Target: a strain normal to the plane of −0.6 % for TiVCo2Si2 (Pmn2_1), within 0.1 %. Parameter: biaxial strain in the (001) plane. Method: PBE in the unnamed code. Settings other than -1.5, -0.75, +0.75 and +1.5 % cannot be run.

At −0.75 %, the calculated value is 0.6 %.

The last value is too high. Because a crystal that is stretched in a plane usually gets thinner across it, the search moves to +1.5 %. The result there is −1.1 %.

A straight line through the last two points meets the target at about +0.84 %, so the next run is at +0.75 %, the nearest available setting. It gives −0.6 %.

This meets the target of −0.6 % within the tolerance, and the search stops here.